Among 11 crystals of space group P-3m1, I looked for one with an elastic constant C33 of 55.08 GPa, within 10.00 GPa, calculating the elastic constant C33 with GFN1-xTB in tblite 0.8.0 for one candidate at a time.

Earlier calculations provide the mean nearest-neighbour distance for all of the candidates, which I list here.

<table>
<tr><th>candidate</th><th>mean nearest-neighbour distance (Å)</th></tr>
<tr><td>Cu3IBr2</td><td>2.7672</td></tr>
<tr><td>SiSn5</td><td>2.7072</td></tr>
<tr><td>Ti3CN2</td><td>2.0895</td></tr>
<tr><td>Ge3C</td><td>2.1799</td></tr>
<tr><td>Ag3Br2Cl</td><td>2.8623</td></tr>
<tr><td>W2Se3S</td><td>2.4862</td></tr>
<tr><td>LiMo3S6</td><td>2.4532</td></tr>
<tr><td>Ag3IBr2</td><td>2.9656</td></tr>
<tr><td>Al3AsP2</td><td>2.5463</td></tr>
<tr><td>LiW3S6</td><td>2.4422</td></tr>
<tr><td>V3WC4</td><td>2.0882</td></tr>
</table>

Among crystals of space group P-3m1, a larger mean nearest-neighbour distance has mostly gone together with a lower elastic constant C33 in earlier results, and this guided the search. I began with Ti3CN2, whose elastic constant C33 came out as 402.89 GPa. The result being too high, the next candidate was Ag3IBr2, which has a larger mean nearest-neighbour distance (2.9656 Å). It gave 61.35 GPa. This result, 61.35 GPa for Ag3IBr2, is within the tolerance, so the search ended after two runs.